The task is to find which of 11 films that contain sodium has an ionisation energy of 3.80 eV, give or take 0.09 eV. Each candidate is calculated in turn with PBE+D3(BJ), using VASP. These calculations start from structures that had already been relaxed, using PBEsol rather than the method applied here. Previous calculations have established the band gap of every candidate. These values are collected in the following table.

\begin{tabular}{lrrr}
\hline
candidate & crystal structure & film & band gap (eV) \\
\hline
KNaLi2Te2(110) & Pmma & 9.3 Å & 2.06 \\
Na3AlP2(001) & Ibam & 6.7 Å & 0.96 \\
Na3Ag2I5(110) & – & 11 Å, Ag at the surface & 1.81 \\
NaZnP(100) & P4/nmm & 10.0 Å & 0.61 \\
NaBiS2(11-20) & R-3m & 4.0 Å & 2.33 \\
Na3Ag2Cl5(010) & Immm & 11.0 Å & 2.16 \\
Na2BrCl(110) & P4/mmm & 8.7 Å & 4.66 \\
Na3LiS4(11-20) & P-6m2 & 8.6 Å & 1.35 \\
NaI(110) & – & 11 Å, Na at the surface & 3.19 \\
Na3PS4(001) & I-43m & 6.9 Å & 2.68 \\
NaLiAl2Se4(110) & C222\_1 & 13.2 Å & 2.45 \\
\hline
\end{tabular}

Earlier results for films that contain sodium show that those with a larger band gap mostly have a higher ionisation energy as well. This trend guides the choice among the candidates. The first candidate is NaLiAl2Se4(110), whose ionisation energy comes out at 5.46 eV. The last result lies above the target, which calls for a smaller band gap. The candidate NaZnP(100), at 0.61 eV, yields 3.77 eV. The value now falls within the accepted range around the target, so this is the crystal the search was after.